A search was made for the pressure at which the lattice parameter c of RuMo (WC type) equals 4.3679 Å to within 0.0020 Å, using PBEsol as implemented in the unnamed plane-wave code. Calculations are available only at 0, 2.5, 5 and 7.5 GPa, so the search is confined to these settings.

A first run at 0 GPa produces 4.4005 Å. It is known that pressure usually shortens the lattice parameters. As the result so far was too high, the search continued with 2.5 GPa, yielding 4.3907 Å.

The straight line connecting the two latest results crosses the target at about 8.3 GPa, and the nearest available choice, 7.5 GPa, gives 4.3685 Å. This is close enough to the target of 4.3679 Å, and the search ended after three runs.

A summary of every run described above, listed in chronological order, is provided in the table below.

| pressure (GPa) | c (Å) |
|---|---|
| 0 | 4.4005 |
| 2.5 | 4.3907 |
| 7.5 | 4.3685 |